Candidate by candidate, LDA calculations in ABINIT test 9 crystals that contain tin for a band gap within 0.04 eV of 0.98 eV. Earlier work has calculated the mean nearest-neighbour distance for all candidates. The table lists them.

<table>
<tr><th>candidate</th><th>structure</th><th>mean nearest-neighbour distance (Å)</th></tr>
<tr><td>SnO2</td><td>rutile</td><td>2.05</td></tr>
<tr><td>Au2Sn</td><td>I4/mmm</td><td>2.78</td></tr>
<tr><td>InNiSn</td><td>half-Heusler</td><td>2.63</td></tr>
<tr><td>SiSn</td><td>R-3m</td><td>2.45</td></tr>
<tr><td>SiSn</td><td>Imm2</td><td>2.46</td></tr>
<tr><td>Si7Sn</td><td>P-4m2</td><td>2.37</td></tr>
<tr><td>SnC</td><td>zinc blende</td><td>2.17</td></tr>
<tr><td>HfNi2Sn</td><td>Heusler</td><td>2.65</td></tr>
<tr><td>SnSeS</td><td>P3m1</td><td>2.62</td></tr>
</table>

The search draws on a trend in earlier results for crystals that contain tin. Those with a larger mean nearest-neighbour distance mostly show a smaller band gap.

1. For Au2Sn, the first candidate, the calculation returns 0.00 eV.
2. The result falls short. The next candidate, SnC, has a smaller mean nearest-neighbour distance of 2.17 Å and yields 1.00 eV.

With that, the search finds its crystal and ends.